We search for the share of Ba replaced by Sr at which the mean nearest-neighbour distance of BaTiO3 (cubic perovskite) reaches 2.1265 Å within 0.0020 Å, using r2SCAN calculations in the unnamed plane-wave code. The available settings are limited to 0, 33.3, 66.7 and 100 %.

A first run at 33.3 % gives a value of 2.1441 Å. Since one run alone does not reveal the direction and the value is too high, we try 0 % next and obtain 2.1625 Å. From a straight line through the two most recent runs, the target lies at roughly 65 %. At 66.7 %, the closest available setting, we find 2.1256 Å. This satisfies the tolerance, and the search concludes.

The next table records the complete sequence of runs described in this section, in the order in which we made them.

```
share replaced (%),mean nearest-neighbour distance (Å)
33.3,2.1441
0,2.1625
66.7,2.1256
```